Search for a target minimum direct gap among crystals of space group Cm

To identify which of 9 crystals of space group Cm has a minimum direct gap of 1.927 eV within 0.090 eV, we compute the minimum direct gap of individual candidates sequentially with r2SCAN in VASP. The following table gives the mean nearest-neighbour distance of the candidates, taken from previous calculations.

| candidate | mean nearest-neighbour distance (Å) |
|---|---|
| ZrSnPb2S6 | 2.4802 |
| Sc3AlGaN5 | 2.1211 |
| Zn2Cd3HgTe6 | 2.7306 |
| Al2GaInO6 | 1.8542 |
| Ge5Te3SeS | 2.6498 |
| Zn2Cd3HgS6 | 2.4224 |
| B3AsP2 | 1.9732 |
| Zn2Cd3HgSe6 | 2.5400 |
| La3AlO6 | 2.0869 |

As earlier results for crystals of space group Cm show, candidates whose mean nearest-neighbour distance is larger usually have a minimum direct gap that is smaller. The search is steered by this trend.

The search starts with Zn2Cd3HgSe6, which gives 0.791 eV.

The result being too low, the search proceeds to Sc3AlGaN5, whose mean nearest-neighbour distance of 2.1211 Å is smaller. It returns 1.866 eV.

Accordingly, this is the crystal in question, and the search ends here.